Finding a suitable refractive index among crystals that contain nitrogen

The task was to find which of 16 crystals that contain nitrogen had a refractive index of 2.216, within 0.060. The refractive index was calculated with PBE in the unnamed code for one candidate at a time.

The following table gives the minimum direct gap of the candidates, which had been calculated earlier.

| candidate | structure | minimum direct gap (eV) |
|---|---|---|
| Sc3GaIn2N6 | R3 | 1.6 |
| ScGa5N6 | P3m1 | 1.9 |
| LiNO3 | R-3c | 3.4 |
| Al5GaN6 | P31m | 3.6 |
| Sc3AlInN5 | R3m | 1.7 |
| NaCNO | R3m | 4.6 |
| Hf3Si3N8 | P-6 | 2.3 |
| YScInN3 | Imm2 | 1.5 |
| AlGa5N6 | P31m | 2.1 |
| YGa5N6 | P3m1 | 1.5 |
| Si2GeN4 | I-42d | 3.2 |
| ZnSiN2 | Pna2_1 | 3.5 |
| AlGa2N3 | P6_3mc | 2.3 |
| SiGe5N8 | I-4 | 2.0 |
| GaAlN2 | Cm | 2.8 |
| ScAl3Ga2N6 | P3m1 | 2.9 |

Earlier results for crystals that contain nitrogen showed that those with a larger minimum direct gap mostly had a lower refractive index, and this was used to guide the choice of candidates.

I started with SiGe5N8, which gave 2.381.

To bring the value down, a candidate with a larger minimum direct gap was needed. The choice was Hf3Si3N8, at 2.3 eV, and its result was 2.350.

The last two results, joined by a straight line, pointed to a minimum direct gap of about 3.6 eV. The next candidate was therefore Al5GaN6, with 3.6 eV, and it gave 2.181.

This matched the target of 2.216, and the search was stopped.